The question is which of 12 crystals that contain scandium reaches a mean nearest-neighbour distance of 2.482 Å, within 0.030 Å. Candidates are calculated one after another using PBEsol in GPAW.

For guidance, the known mean atomic mass of all candidates:

```
candidate	structure	mean atomic mass (u)
ScPtSb	half-Heusler	120.6
ScPO4	I4_1/amd	23.3
Sc2AlAs3	P-6m2	56.9
ScGeSbTe4	P2	107.1
Sc5InN6	P4/mmm	35.3
SrCaScVO6	I-4	32.0
ScF3	ReO3 type	25.5
ScBr3	ReO3 type	71.2
Li6ScPb	R-3m	36.7
ScTiCo4	F-43m	54.8
ScInGeSe4	I-4m2	78.3
YScGaN3	P3m1	40.9
```

The choice follows earlier results for crystals that contain scandium: those with a higher mean atomic mass mostly have a larger mean nearest-neighbour distance as well. Starting with Sc5InN6: 2.221 Å. That is below the target, so the next candidate should have a higher mean atomic mass: Sc2AlAs3, whose mean atomic mass is 56.9 u. It gives 2.693 Å. A linear estimate from the last two results points to a mean atomic mass near 47.2 u. The closest remaining candidate is YScGaN3, at 40.9 u, which gives 2.239 Å. The last two results give a linear estimate of about 49.5 u for the mean atomic mass. Among the remaining crystals ScTiCo4 is closest, at 54.8 u. It gives 2.488 Å. This is the crystal sought, and the search ends.